Among 12 films that contain cadmium, one with a band gap of 1.50 eV, within 0.09 eV, was sought. Each candidate was calculated in turn with PBE in GPAW. Earlier calculations had already given the mean nearest-neighbour distance for every candidate, as shown in the following table.

```
candidate         crystal structure    film  mean nearest-neighbour distance (Å)
Mg2Cd3Te4Se(010)                 Cm   4.6 Å                               2.6862
CdF2(111)                  fluorite  15.9 Å                               2.3703
CdZnS2(11-20)                   R3m   4.0 Å                               2.3246
Zn2CdS3(100)                  I-4m2   5.9 Å                               2.3527
CdS(110)                zinc blende  12.5 Å                               2.5154
CdSO4(100)                   Pmn2_1   6.6 Å                               1.6184
ZnCd2Te3(100)                 I-4m2   6.8 Å                               2.7316
CdCu2(110)                   I4/mmm   8.7 Å                               2.5642
MgZn2CdS4(11-20)               P3m1   9.9 Å                               2.3587
BaCd2Sb2(10-11)               P-3m1   7.5 Å                               2.9636
BaCd2TeC(11-20)                P3m1   8.8 Å                               2.4438
Cd2TeSe(11-20)                 P3m1  11.3 Å                               2.6866
```

In earlier results for films that contain cadmium, those with a larger mean nearest-neighbour distance mostly had a smaller band gap, and this trend guided the search.

The first calculation, for CdSO4(100), gave a band gap of 2.86 eV. This was too high, so a crystal with a larger mean nearest-neighbour distance came next: CdZnS2(11-20), with a mean nearest-neighbour distance of 2.3246 Å. It gave 2.37 eV. Since the value was too high, Mg2Cd3Te4Se(010) was calculated next, as its mean nearest-neighbour distance of 2.6862 Å was larger. The result was 2.27 eV. The value exceeded the target, so the search moved to a larger mean nearest-neighbour distance, taking BaCd2Sb2(10-11) (2.9636 Å). It gave 0.67 eV. From the last two results, a straight line pointed to a mean nearest-neighbour distance of about 2.8197 Å. The remaining crystal closest to this was ZnCd2Te3(100), with 2.7316 Å. Its result was 1.48 eV. The search ended here, since this crystal was the one being looked for.